At which pressure does the change in volume per atom of Cs2PtCl6 (Fm-3m) reach -11.1 %, within 0.5 %? I ran PBEsol calculations in Quantum ESPRESSO to find out. The runs are limited to the following settings: 1, 2, 3 and 4 GPa.

The first calculation, at 3 GPa, gives -14.3 %.
Below target. To see which way to go, the next run is at 4 GPa, with -16.9 %.
A straight line through the last two runs reaches the target at about 1.8 GPa. The nearest available setting is 2 GPa, which gives -11.0 %.
That is within the tolerance, so the search stops here.